Which of 12 crystals that contain nitrogen has a formation energy of -1.601 eV/atom, within 0.050 eV/atom, is determined by calculating the formation energy of one candidate at a time with PBEsol in the unnamed plane-wave code.

Earlier calculations give the following values of volume per atom for the candidates.

| candidate | structure | volume per atom (Å³) |
|---|---|---|
| Al3GaIn2N6 | P3m1 | 12.22 |
| MgSiN2 | P3m1 | 10.86 |
| MgZrN2 | P3m1 | 12.56 |
| GaIn3Sb3N | Pm | 27.16 |
| TiTaN2 | P-6m2 | 9.90 |
| ZrNb2Ru2N5 | Imm2 | 10.30 |
| Ga2InN3 | Imm2 | 12.61 |
| TaWMoN3 | R3 | 10.20 |
| Hf2TaWN2 | P4mm | 14.00 |
| HfTi4N5 | R-3m | 9.73 |
| NbMoN2 | P6_3/mmc | 10.22 |
| ScAlN2 | Pna2_1 | 11.90 |

For crystals that contain nitrogen, earlier results indicate that the formation energy is mostly higher where the volume per atom is larger. This trend is used to select the next candidate.

For the first candidate, Ga2InN3, the formation energy comes out as -0.358 eV/atom. As the result lies above the target, HfTi4N5 is chosen next for its smaller volume per atom of 9.73 Å³. It yields -1.894 eV/atom. From the last two results, a linear estimate locates the target at a volume per atom of about 10.28 Å³. ZrNb2Ru2N5, at 10.30 Å³, is the closest candidate left and gives -0.676 eV/atom. Since the value exceeds the target, the search moves to a smaller volume per atom and takes TiTaN2 (9.90 Å³). Its result is -1.572 eV/atom. This meets the target within the tolerance, and the crystal sought is thus identified.